For Al2O3 (R3m), the share of Al replaced by Ga that brings the lattice parameter c to 17.452 Å within 0.020 Å was sought through calculations with MACE-MPA-0+D3(BJ) in MACE. Results can be obtained at 0, 25, 50, 75 and 100 %, and at no other settings.

The calculation at 25 %, the first of the series, gave 17.497 Å. As the value was too high and the direction of change was not yet known, a second run was made at 50 %. It gave 17.685 Å. The change moved away from the target. A run at 0 %, on the opposite side, gave 17.393 Å. The search ended without a suitable setting. The target of 17.452 Å lies between the results for the neighbouring settings 0 % and 25 %, but neither is within the tolerance. The closer of the two is 25 %, with 17.497 Å, and a straight line between the two results reaches the target at about 14 %.